For MgTi2O5 (Cmcm), the volume per atom depends on the pressure. Using PET-OMat-S in UPET 0.3.1, we search for the pressure that gives 11.684 Å³, within 0.030 Å³. Consider only 0, 3, 6 and 9 GPa, since runs at any other setting are not possible here.

A first calculation at 3 GPa gives 11.478 Å³.

With the value too low, the next setting is chosen on the side indicated by the fact that pressure lowers the volume per atom. This is 0 GPa, and the result is 11.689 Å³.

Since this agrees with the target 11.684 Å³ within the tolerance, the search stops here.

An interpolation between the calculated points places an exact 11.684 Å³ at roughly 0.07 GPa.